For Sr2TiPbO6 (P4/mmm), the question is which pressure gives a lattice parameter c of 8.1677 Å within 0.0050 Å. Each run is a PBE calculation in GPAW. Calculations are available only at 0, 1.5, 3 and 6 GPa.

The search begins at 0 GPa with a result of 8.1974 Å.

So far the value is too high. It is known that pressure usually shortens the lattice parameters. Accordingly 1.5 GPa is tried next and yields 8.1675 Å.

This value is close enough to 8.1677 Å, so no further runs are needed. Total: two runs.

By interpolation between runs, 8.1677 Å corresponds to roughly 1.49 GPa.